**Search for a specified density of states near the Fermi level among films with (110) faces that contain oxygen**

Among 9 films with (110) faces that contain oxygen, a crystal with a density of states near the Fermi level of 0.630 states/eV per atom within 0.020 states/eV per atom is sought. The density of states near the Fermi level is obtained for one candidate after another from PBEsol calculations in VASP.

Values of the mean nearest-neighbour distance from earlier calculations are available for all candidates and are tabulated below.

```json
[
  {"candidate": "Hf2TiC2O(110)", "crystal structure": "I4/mmm", "film": "6.8 Å", "mean nearest-neighbour distance (Å)": 2.148},
  {"candidate": "HfTi2N2O(110)", "crystal structure": "I4mm", "film": "4.3 Å", "mean nearest-neighbour distance (Å)": 2.097},
  {"candidate": "CdO(110)", "crystal structure": "rock salt", "film": "5.0 Å", "mean nearest-neighbour distance (Å)": 2.299},
  {"candidate": "CuAgO4(110)", "crystal structure": "Imma", "film": "8.1 Å", "mean nearest-neighbour distance (Å)": 1.827},
  {"candidate": "NaLiO4(110)", "crystal structure": "P2/m", "film": "7.6 Å", "mean nearest-neighbour distance (Å)": 1.622},
  {"candidate": "TaWO4(110)", "crystal structure": "I4_1md", "film": "9.8 Å", "mean nearest-neighbour distance (Å)": 1.954},
  {"candidate": "NiO(110)", "crystal structure": "rock salt", "film": "5.8 Å", "mean nearest-neighbour distance (Å)": 1.975},
  {"candidate": "Cd3Cu2O5(110)", "crystal structure": "–", "film": "9 Å, Cu at the surface", "mean nearest-neighbour distance (Å)": 2.012},
  {"candidate": "IrSnO4(110)", "crystal structure": "I4_1md", "film": "4.6 Å", "mean nearest-neighbour distance (Å)": 1.959}
]
```

Previous results for films with (110) faces that contain oxygen suggest that a larger mean nearest-neighbour distance is mostly accompanied by a lower density of states near the Fermi level. The next candidate is chosen on this basis.

1. The initial candidate is NiO(110), which gives 0.792 states/eV per atom.
2. Since the result exceeds the target, the next candidate should have a larger mean nearest-neighbour distance. This is Hf2TiC2O(110) (2.148 Å), which gives 0.311 states/eV per atom.
3. The linear estimate based on the last two results corresponds to a mean nearest-neighbour distance of approximately 2.033 Å. The next candidate is therefore Cd3Cu2O5(110), with 2.012 Å, which gives 0.513 states/eV per atom.

The results to date indicate that the sought crystal would have its mean nearest-neighbour distance in the range 1.975 Å to 2.012 Å. This follows from the rule that directed the search. Of the candidates still untried, none falls within this range. The best result obtained was 0.513 states/eV per atom, for Cd3Cu2O5(110).